For Co2C (Pnnm), the share of C replaced by B is sought at which the volume per atom comes to 9.127 Å³, with a tolerance of 0.020 Å³. The runs are PBEsol calculations performed in the unnamed code. Within the present scheme, calculations are possible exclusively at 0, 50, 75 and 100 %.

At 50 %, the first calculation yields 8.958 Å³.

The value falls short of the target. Since one run does not indicate the direction of change, a second calculation is made at 100 %. It gives 9.126 Å³. With this result inside the tolerance, the search ends.